This search determined the biaxial strain in the (001) plane at which the minimum direct gap of SnSiO4 (P2_1/c) equalled 3.285 eV within 0.030 eV, using r2SCAN in GPAW. The runs were restricted to the following settings: -2.4, -1.2, 0, +1.2 and +2.4 %.

The search began at +1.2 %, where the calculation gave 2.837 eV. The result fell short of the target, but one run alone did not indicate the direction. A second run at -1.2 % gave 3.132 eV.

The straight line through the two most recent results crossed the target near -2.4 %. At -2.4 %, the nearest available setting, the result was 3.285 eV. The result lay within the tolerance around the target of 3.285 eV, so no further run was made.